Matching the density of WSe2 (P6_3/mmc) to a target by changing the biaxial strain in the (0001) plane

The aim is to find the biaxial strain in the (0001) plane at which WSe2 (P6_3/mmc) has a density of 9.65 g/cm³, to within 0.02 g/cm³. Calculations use PBE+D3(BJ) in VASP 6.6.1. Calculations can be done at -1, -0.5, 0, +0.5 and +1 % only.

A first calculation at +0.5 % yields 9.45 g/cm³. So far the value is too low. We know that stretching a crystal usually lowers its density. The search therefore moves to 0 % and obtains 9.52 g/cm³. A straight line through the last two runs reaches the target at about -0.93 %. The nearest available setting is -1 %. It gives 9.68 g/cm³. The target is bracketed by -1 % and 0 %. A run at -0.5 %, in between, gives 9.60 g/cm³. No available setting meets the target. The results for the neighbouring settings -1 % and -0.5 % bracket 9.65 g/cm³, but both lie outside the tolerance. -1 % comes closest, at 9.68 g/cm³. Between the two, a straight line gives about -0.81 %.